Among 12 crystals of three elements, we look for one that reaches a transverse speed of sound of 3.625 km/s, within 0.100 km/s, calculating each candidate with PET-OMAD-S in UPET 0.3.1.

Each candidate comes with a known mean atomic mass, as listed below:

```
candidate	mean atomic mass (u)
MgHgS2 (P4/mmm)	72.25
SrRu2P2 (I4/mmm)	70.34
Sc3AlC (Pm-3m)	34.77
Sc4As3P (Pm-3m)	54.45
Hf3TiC4 (Pmmm)	78.92
Na3Li3Sb2 (P-6m2)	41.66
Cd4Te3S (P-43m)	108.06
Ge2SnN4 (Imma)	45.71
Ta2PtW (P4/mmm)	185.20
In4Sb3P (Pmm2)	106.94
Zr5CN4 (C2/m)	52.42
Zn3BeS4 (P3m1)	41.67
```

Earlier results for crystals of three elements guide the search. In these crystals, the transverse speed of sound is mostly lower when the mean atomic mass is higher.

The first candidate, MgHgS2, gives 2.310 km/s. Too low, so we pick a crystal with a lower mean atomic mass, namely Sc3AlC at 34.77 u. It yields 5.027 km/s. A straight line through the last two results puts the target at a mean atomic mass of about 54.11 u. Among the crystals left, Sc4As3P comes nearest with 54.45 u, and it gives 3.352 km/s. Joining the last two results by a straight line, we expect the target at a mean atomic mass of about 51.24 u. Zr5CN4, at 52.42 u, lies nearest and gives 4.370 km/s. The search ends here without a match. The results so far, together with the rule that guides the search, place the wanted crystal at a mean atomic mass between 52.42 u and 54.45 u, but none of the untried candidates falls in that range. The closest result is that of Sc4As3P, at 3.352 km/s.